## Pressure needed for a given c-axis Drude plasma energy of Al3Ni2 (P-3m1)

The question is at which pressure the c-axis Drude plasma energy of Al3Ni2 (P-3m1) reaches 4.643 eV, within 0.005 eV. Calculations with PBEsol in VASP answer it. Runs are available only at 0, 2, 4 and 6 GPa.

The first run, at 0 GPa, gives 4.584 eV. The starting setting was the most extreme one available. Its value fell short of the target. Settings on the far side do not exist, so the search moved the other way. With 4 GPa, the value is 4.643 eV. This is within the tolerance of the target, so the search stops.